Calculations with SevenNet-0, run in SevenNet, are used to locate the strain along [0001] under uniaxial stress at which the transverse strain of Ge7Pb (P3m1) comes to 0.3 %, with a tolerance of 0.1 %. Calculations are available at -2, -1, +1 and +2 % and at no other settings.

The search opens with a run at +1 %, which gives -0.5 %. It is known that a crystal that is stretched in one direction usually shrinks across it. Given a value that is too low, the search turns to -1 %, where the result is 0.4 %.

This lies within the tolerance of the target, and the search ends after two runs. If the runs are interpolated, the setting for exactly 0.3 % comes out at about -0.78 %.